# Na2MnGeS4 (I-42m): setting the mean nearest-neighbour distance by biaxial strain in the (110) plane

Target: a mean nearest-neighbour distance of 2.426 Å for Na2MnGeS4 (I-42m), within 0.001 Å. The setting varied is biaxial strain in the (110) plane, and each run uses PBEsol in GPAW. The available settings are limited to -3.6, -2.4, -1.2 and 0 %.

A first run at -2.4 % yields 2.435 Å.

-3.6 % is chosen next because the value is too high and stretching a crystal usually moves its atoms apart. It gives 2.426 Å.

This is within the tolerance, so the search ends.